In this example we had 12 crystals of three elements and wanted to find one with a Young's modulus of 58.3 GPa, within 10.0 GPa. We calculated the Young's modulus with PBEsol in the unnamed plane-wave code, one candidate at a time.

The mean nearest-neighbour distance of each candidate was already known from earlier calculations. We listed these values in the table below.

\begin{tabular}{lr}
\hline
candidate & mean nearest-neighbour distance (Å) \\
\hline
Ba3GaO5 (I4/mcm) & 2.22 \\
Fe2CoPt5 (I4/mmm) & 2.69 \\
TiMo3N2 (Imm2) & 2.07 \\
WSiC2 (R3m) & 1.93 \\
MnAl2Ir (P4/mmm) & 2.56 \\
Sc4GaPt3 (R-3m) & 2.79 \\
ZrTaCu (I4mm) & 2.77 \\
V2InN (P6\_3/mmc) & 2.22 \\
KTaO3 (cubic perovskite) & 2.16 \\
Ta2WN3 (P-6) & 2.06 \\
Ca3TaO4 (Pm-3m) & 2.31 \\
Mg2AlIn (P2/m) & 3.02 \\
\hline
\end{tabular}

We used a trend seen in earlier results for crystals of three elements: those with a larger mean nearest-neighbour distance mostly had a lower Young's modulus. This guided which candidate we picked.

Our first calculation was for Sc4GaPt3, which gave 105.9 GPa. We were above the target. Following the rule of thumb, we tried Mg2AlIn, whose mean nearest-neighbour distance of 3.02 Å is larger. The result was 56.5 GPa. Its result fell within the tolerance of the target, and we ended the search after two runs.